Our aim is a mean nearest-neighbour distance of 2.6965 Å for Al4GaInSb6 (P3m1), within 0.0005 Å, by choosing the biaxial strain in the (0001) plane. We find the right setting through PBE calculations done with Quantum ESPRESSO. The settings open to us are limited to -0.8, 0, +0.8 and +1.6 %, so only these can be considered.

Our starting point is +1.6 %. There the result is 2.7066 Å.
The result is too high. Physics helps with the next choice here: stretching a crystal usually moves its atoms apart. Following this, we move to +0.8 %, which gives 2.7031 Å.
By a linear estimate through the last two runs, the target lies near -0.71 %. The run at -0.8 %, the nearest available setting, gives 2.6968 Å.
That lies close enough to the target of 2.6965 Å, and the search is complete after three runs.

All runs described above are summarised in the next table, in the order in which they were made.

```
strain (%)  mean nearest-neighbour distance (Å)
1.6                                      2.7066
0.8                                      2.7031
-0.8                                     2.6968
```